The aim here is to find, among 8 crystals with the hcp structure, one with a minimum optical phonon frequency of 139.20 cm⁻¹ to within 4.00 cm⁻¹. Each candidate is calculated in turn using WC in SIESTA. Earlier calculations give the mean nearest-neighbour distance of each candidate, as listed below.

```
candidate  mean nearest-neighbour distance (Å)
Zr                                       3.157
Lu                                       3.323
Sc                                       3.170
Rh                                       2.675
Co                                       2.446
Ni                                       2.452
Li                                       3.058
Ti                                       2.844
```

Looking at earlier results for crystals with the hcp structure, a larger mean nearest-neighbour distance usually comes with a lower minimum optical phonon frequency. The search makes use of this.

Starting with Sc, the calculation gives 133.61 cm⁻¹.

The value falls short, so we move to Li, with a smaller mean nearest-neighbour distance of 3.058 Å, and obtain 137.81 cm⁻¹.

That makes it the crystal the search was after, and it ends after two runs.